This brief seeks the pressure that brings the lattice parameter a of Tl2CuPb2O6 (I4/mmm) to 3.7581 Å within 0.0040 Å, using r2SCAN in the unnamed plane-wave code. Calculations are restricted to 0, 2.5, 5 and 7.5 GPa, with no values in between.

The first run, at 0 GPa, gives 3.7863 Å.

The value so far is too high. Since pressure usually shortens the lattice parameters, the next setting is 5 GPa, which gives 3.7350 Å.

The straight line through the two most recent runs meets the target at about 2.7 GPa. At 2.5 GPa, the nearest setting, the result is 3.7593 Å.

That meets the target of 3.7581 Å within the tolerance, and the search stops after three runs.